This search concerns B2CS (R3m): which biaxial strain in the (11-20) plane gives a volume per atom of 9.451 Å³, within 0.040 Å³? Each run is a PET-MAD-S 1.6 calculation in UPET. We can only run the calculations at -2.4, -1.2, 0, +1.2 and +2.4 %.

At 0 %, the first result is 9.086 Å³. The current value is too low. From physics, stretching a crystal usually gives it more volume. That points us to +2.4 %, and the run gives 9.474 Å³. This meets the target of 9.451 Å³ within the tolerance. The search is complete. If exactly 9.451 Å³ were needed, interpolation between the runs points to about +2.26 %.